## Target in-plane stress of CuSn4 (Ccce) and the corresponding biaxial strain in the (010) plane

We require the biaxial strain in the (010) plane that brings the in-plane stress of CuSn4 (Ccce) to -1.296 GPa (tolerance 0.200 GPa). Runs were made with MACE at the MACE-MPA-0 level. Only the settings -3, -1.5, +1.5 and +3 % are available for calculation.

The first run, at +1.5 %, gives 1.012 GPa. The result stands too high, and more stretching needs more tensile stress. On that basis -3 % is chosen next and gives -2.753 GPa. A straight line through the last two runs reaches the target at about -1.3 %. The nearest available setting is -1.5 %, which gives -1.198 GPa. The result is within tolerance of the target of -1.296 GPa, and the search closes here.